For AlAgAs2P2 (C2), the pressure is sought at which the volume per atom equals 20.014 Å³ to within 0.030 Å³. Each run uses PBEsol in VASP. Calculations are available only at 0, 0.5, 1 and 1.5 GPa.

We start at 0 GPa, which gives 20.358 Å³. So far the value is too high. The next setting, 1 GPa, is chosen on the side indicated by the fact that pressure lowers the volume per atom, and it gives 20.004 Å³.

With this result inside the tolerance, the search is complete after two runs. Exactly 20.014 Å³ would require about 0.972 GPa, as interpolation between the runs shows.